# Matching a target c-axis thermal expansion coefficient at 300 K among crystals of space group P-3m1

Which of 9 crystals of space group P-3m1 has a c-axis thermal expansion coefficient at 300 K of 15.94 ×10⁻⁶/K, within 0.50 ×10⁻⁶/K? The c-axis thermal expansion coefficient at 300 K is calculated for one candidate at a time with PBEsol in VASP 6.6.1. The candidates and their Debye temperatures from earlier calculations are listed in the table.

| candidate | elastic Debye temperature (K) |
|---|---|
| TaMoC2 | 629 |
| Bi2SO2 | 284 |
| BaMg2Sb2 | 249 |
| BaMg2P2 | 388 |
| BaMg2As2 | 318 |
| SrAl2Si2 | 426 |
| BaMg2Bi2 | 198 |
| SrZn2P2 | 376 |
| Si3Sn | 393 |

For crystals of space group P-3m1, earlier results link Debye temperature and c-axis thermal expansion coefficient at 300 K. A higher Debye temperature usually comes with a smaller c-axis thermal expansion coefficient at 300 K. The next candidate is chosen on this basis. The search starts with TaMoC2. The result is 1.61 ×10⁻⁶/K. The result lies below the target. Next is BaMg2As2, with a lower Debye temperature of 318 K. It gives 14.97 ×10⁻⁶/K. A linear estimate from the last two results gives a Debye temperature of about 295 K. The nearest remaining candidate is Bi2SO2, with 284 K. Its result is 15.63 ×10⁻⁶/K. Its value meets the target of 15.94 ×10⁻⁶/K. This is the crystal that was looked for.